Calculations with PBE, performed in SIESTA, are used to determine the pressure at which the effective electron mass of SiO2 (P6_3/mmc) equals 1.83 mₑ to within 0.09 mₑ. Calculations are available only at the following settings: 0, 2, 4 and 6 GPa.

Starting at 0 GPa, one obtains 1.09 mₑ. The first run used the extreme setting, and the value it gave is too low. Only settings on one side of the range remain, so 2 GPa is tried next. It gives 1.34 mₑ. According to a linear estimate based on the last two runs, the target should be met at about 5.9 GPa. At 6 GPa, the nearest setting that can be used, the result is 2.92 mₑ. Drawing a straight line through the two most recent points, one expects the target at roughly 3.2 GPa. The run at 4 GPa, the nearest available setting, gives 1.81 mₑ. The result lies within the tolerance, so the search is concluded.